Our task is to find, among 11 crystals that contain rhodium, a crystal whose density of states near the Fermi level is 0.90 states/eV per atom, within 0.04 states/eV per atom. We use PBE in CP2K and calculate one candidate after another. Before these calculations, the crystal structures had been relaxed with a different method, PBEsol.

The mean atomic mass is already known for every candidate. Here it is:

| candidate | mean atomic mass (u) |
|---|---|
| Fe4Co3Rh (P4/mmm) | 62.9 |
| AlRh3 (P-6m2) | 83.9 |
| Rh9Mo (P-6m2) | 102.2 |
| PtRh (R-3m) | 149.0 |
| Al4CuRh (P4/mmm) | 45.7 |
| Al3Rh (P-6m2) | 46.0 |
| TiAlCoRh (P4mm) | 59.2 |
| Rh3Te2 (Cmcm) | 112.8 |
| CuRh (P-3m1) | 83.2 |
| TiAlCuRh (P4mm) | 60.3 |
| SrRhPbO4 (I4mm) | 66.0 |

Earlier results tell us something useful about crystals that contain rhodium: when the mean atomic mass is higher, the density of states near the Fermi level is mostly higher as well. This guides which candidate we pick.

1. For Al4CuRh, the first one we try, the density of states near the Fermi level is 0.45 states/eV per atom.
2. To bring the value up, we go to a crystal with a higher mean atomic mass: CuRh, at 83.2 u. This gives 1.08 states/eV per atom.
3. If we draw a straight line through the last two results, the target falls at a mean atomic mass of about 72.5 u. The closest remaining candidate is SrRhPbO4 (66.0 u), which gives 0.55 states/eV per atom.

This search ends without finding the crystal we wanted. According to the results so far and the rule we used to choose candidates, its mean atomic mass should lie between 66.0 u and 83.2 u. None of the untried candidates has a mean atomic mass in that range. Over all three runs, the closest result was the one for CuRh, at 1.08 states/eV per atom.